Screening films with (100) faces that contain sulfur by minimum direct gap

The question: which of 11 films with (100) faces that contain sulfur has a minimum direct gap of 1.95 eV, within 0.03 eV? The minimum direct gap is calculated with r2SCAN in VASP, one candidate at a time. For each candidate, earlier calculations provide the mean nearest-neighbour distance. These values are collected below.

| candidate | crystal structure | film | mean nearest-neighbour distance (Å) |
|---|---|---|---|
| SrAgSF(100) | P4/nmm | 4.0 Å | 2.46 |
| ZnCd2SeS2(100) | I-4m2 | 4.1 Å | 2.38 |
| TlS(100) | I4/mcm | 3.8 Å | 2.73 |
| Cd3TeSeS(100) | Imm2 | 8.7 Å | 2.59 |
| Cd2SeS(100) | Pmn2_1 | 8.6 Å | 2.53 |
| InCd2CuS4(100) | I-42m | 5.6 Å | 2.39 |
| BPS4(100) | I-4 | 7.9 Å | 1.93 |
| ZrS2(100) | Pca2_1 | 9.6 Å | 2.47 |
| Cd5SeS4(100) | Imm2 | 6.2 Å | 2.50 |
| LaCuSO(100) | P4/nmm | 7.9 Å | 2.27 |
| CdHgS2(100) | Pmn2_1 | 12.7 Å | 2.50 |

Among films with (100) faces that contain sulfur, a larger mean nearest-neighbour distance mostly goes with a smaller minimum direct gap. Earlier results show this. It guides which candidate to try next. Starting with Cd3TeSeS(100), we obtain 1.57 eV. Below the target, so we move to a smaller mean nearest-neighbour distance. ZnCd2SeS2(100) (2.38 Å) yields 2.37 eV. Too high. The next choice is Cd2SeS(100), whose mean nearest-neighbour distance is larger, at 2.53 Å. Its result is 1.94 eV. That crystal meets the target of 1.95 eV. The search ends after three runs.